**Using biaxial strain in the (0001) plane to adjust the maximum zone-centre phonon frequency without LO shift of MgGeN2 (R3m)**

Our task is to find the biaxial strain in the (0001) plane that brings the maximum zone-centre phonon frequency without LO shift of MgGeN2 (R3m) to 804.89 cm⁻¹, within 1.00 cm⁻¹. Each trial is a calculation with PBEsol, run in VASP. The available settings are limited to -0.75, 0, +0.75 and +1.5 %. Other settings cannot be computed.

The search begins at 0 %, and this run gives 820.20 cm⁻¹. Too high. Since one run gives no direction, the next run is at +0.75 %, and it yields 812.31 cm⁻¹. From the last two points, a straight line predicts the target at roughly +1.46 %. At +1.5 %, the nearest available setting, we get 804.77 cm⁻¹. The result lies within the tolerance, so no further runs are needed.